**The strain along [1-100] under uniaxial stress at which BN (P6_3/mmc) attains a chosen volume per atom**

For BN (P6_3/mmc), we searched for the strain along [1-100] under uniaxial stress that brings the volume per atom to 9.196 Å³, allowing a deviation of 0.010 Å³, using rev-vdW-DF2 as implemented in VASP 6.6.1. Runs are available at 0, +1.2, +2.4 and +3.6 % and at no other settings.

A first run at 0 % returns 8.931 Å³. The value so far is too low. Since stretching a crystal usually gives it more volume, the next run moved to +1.2 %, which gave 9.020 Å³. From a straight line through the last pair of results, the target should be reached near +3.6 %. The nearest setting available to us is +3.6 %, and it yields 9.202 Å³. That result lies within the tolerance, and no further runs were needed. The search took three runs in total.